The aim is the share of Ca replaced by Sr giving CaMg2 (P6_3/mmc) a lattice parameter a of 6.30 Å, within 0.01 Å, found by PBE calculations in VASP 6.6.1. Results are available solely for 0, 25, 50, 75 and 100 %.

Run one, at 50 %, gives 6.37 Å.

The value is too high, and one run does not show which way to go, so 0 % is tried next: 6.24 Å.

A straight line through the last two runs reaches the target at about 23 %, and the nearest available setting, 25 %, gives 6.30 Å.

The result matches the target of 6.30 Å within the tolerance, so the search ends after three runs.

All runs are summarized below in the order in which they were carried out.

<table>
<tr><th>share replaced (%)</th><th>a (Å)</th></tr>
<tr><td>50</td><td>6.37</td></tr>
<tr><td>0</td><td>6.24</td></tr>
<tr><td>25</td><td>6.30</td></tr>
</table>